The question here is what pressure brings the mean nearest-neighbour distance of NaNb2FeO6 (P4/mmm) to 2.1468 Å, within 0.0020 Å. Runs with PET-OMat-S in UPET are used to find it. Calculations exist at 0, 2.5, 5 and 10 GPa. Settings in between were not run.

A first run is made at 0 GPa. It gives 2.1659 Å. Because pressure usually brings the atoms closer together, a value that is too high tells us which side to search next. The next setting is 5 GPa, with a result of 2.1467 Å. The result is within the tolerance, so the search stops here.